The question here is at which pressure the minimum direct gap of AlN (wurtzite) reaches 6.00 eV, to within 0.02 eV. We answer it with G0W0@PBE calculations in VASP. Before these calculations, all structures had been relaxed using PBEsol. Only the settings 0, 2, 4 and 8 GPa are available for runs.

We start at 0 GPa, which gives 5.79 eV. The first run used the setting at one end of the range, and its value came out too low. That leaves only the settings on one side, so 2 GPa is tried next. It gives 5.89 eV.

A straight line through the last two runs reaches the target at about 4.2 GPa. The nearest available setting is 4 GPa, which gives 5.99 eV. That is close enough to the target of 6.00 eV, and the search stops after three runs.